Using GPAW at the PBEsol+D3 level, we search for the biaxial strain in its plane at which BiCl3 (single layer) attains a mean nearest-neighbour distance of 2.721 Å, to within 0.001 Å. Runs are available exclusively at -2.4, -1.2, 0, +1.2 and +2.4 %, and no intermediate settings were examined.

An initial run at +1.2 % yields 2.717 Å. The present value is too low. Because stretching a crystal usually moves its atoms apart, the appropriate next setting is +2.4 %, and this yields 2.721 Å. The result agrees with 2.721 Å to within the tolerance, so the search ends here, after two runs in total.